For GaAs (zinc blende), runs with PBE in CP2K were used to locate the biaxial strain in the (001) plane that gives an in-plane stress of 2.825 GPa ± 0.300 GPa. Results exist for the settings -3, -1.5, +1.5 and +3 % only. Intermediate settings were not computed.

At -1.5 %, the initial calculation yields -1.668 GPa. As more stretching needs more tensile stress, and the value obtained so far was too low, the search continued with +3 %. The result was 2.744 GPa. This is within the tolerance, and the search ends here.